Calculations with PBE+D3(BJ) in ABINIT 10.8.3 were run to find the biaxial strain in the (0001) plane that brought the density of SnS2 (CdI2 type) to 4.484 g/cm³ within 0.008 g/cm³. Runs were restricted to -3, -2, -1 and 0 %.

At -2 %, the initial run yielded 4.592 g/cm³.

Because stretching a crystal usually lowers its density, and because the value so far was too high, the search continued with 0 %. This run gave 4.486 g/cm³. This was within the tolerance, and the search ended after two runs.